## Worked example: the biaxial strain in the (001) plane at which YSc4N5 (C2/m) reaches a given in-plane stress

Worked exercise: using PET-OMat-S in UPET 0.3.1, determine the biaxial strain in the (001) plane for which the in-plane stress of YSc4N5 (C2/m) equals 4.1 GPa to within 0.8 GPa. The settings at which a run can be made are -2, -1, +1 and +2 %, and none besides.

A first calculation at -1 % yields -4.3 GPa. As the current value is too low and more stretching needs more tensile stress, the search moves to +2 %. This gives 7.3 GPa. Drawing a straight line through the two most recent results, we expect the target near +1.2 %. We therefore run at +1 %, the closest setting to hand, and obtain 3.8 GPa. That result is close enough to the target of 4.1 GPa, and the search ends after three runs.